At which pressure does the mean nearest-neighbour distance of TiWO5 (Pmn2_1) come to 1.8030 Å, within 0.0007 Å? This is determined with PBEsol in the unnamed code. Computations were restricted to 0, 5, 10 and 15 GPa.

A first run at 10 GPa gives 1.7950 Å. The current value is too low, and pressure usually brings the atoms closer together. Accordingly, 0 GPa is tried next and yields 1.8033 Å. The result matches the target of 1.8030 Å within tolerance, and no further runs are needed. Between the runs, interpolation gives about 0.36 GPa for exactly 1.8030 Å.